For BeSe (zinc blende), the pressure is varied until the Grüneisen parameter reaches 0.79 within 0.01. Each run is a PET-OMAD-S calculation in UPET. At present, the runs are limited to 0, 4, 8 and 12 GPa.

Starting at 0 GPa gives a value of 0.83. A first run at the edge of the range gave a value that was too high. Because settings remain on one side only, 4 GPa is tried next. It gives 0.78. With 0.78 at 4 GPa, the target of 0.79 is met, and the search ends after two runs.